## Among crystals that contain magnesium, a crystal with the right band gap

The task is to pick out, among 12 crystals that contain magnesium, one with a band gap of 1.2 eV, within 0.1 eV. Each candidate is calculated in turn with PBEsol in FLEUR. The crystal structures used here had previously been brought to equilibrium with LDA. The mean atomic mass of all candidates is already available and is shown below.

| candidate | structure | mean atomic mass (u) |
|---|---|---|
| MgS | wurtzite | 28 |
| MgZn2O3 | P3m1 | 34 |
| MgZnO2 | P3m1 | 30 |
| Na2MgCd | P6_3/mmc | 46 |
| MgBe2P2 | P-3m1 | 21 |
| MgHgSe2 | R3m | 96 |
| MgGa2O4 | spinel | 33 |
| Na2MgZn | P6_3/mmc | 34 |
| Mg4CdHgO6 | P2/m | 42 |
| MgTl3 | P6_3/mmc | 159 |
| Na2MgHg | P6_3/mmc | 68 |
| MgMoN2 | P6_3/mmc | 37 |

Earlier results for crystals that contain magnesium offer a useful guide: among them, a higher mean atomic mass mostly goes with a smaller band gap. That pattern shapes the choice of which candidate to try.

To start with, MgMoN2 is calculated and gives 0.8 eV. The value lies below the target. A lower mean atomic mass is needed, and MgS, with 28 u, gives 3.4 eV. Being too high, the result points towards a higher mean atomic mass, so MgZn2O3 is tried next. Its mean atomic mass is 34 u, and it yields 1.3 eV. That falls inside the tolerance, so this is the crystal the search set out to find.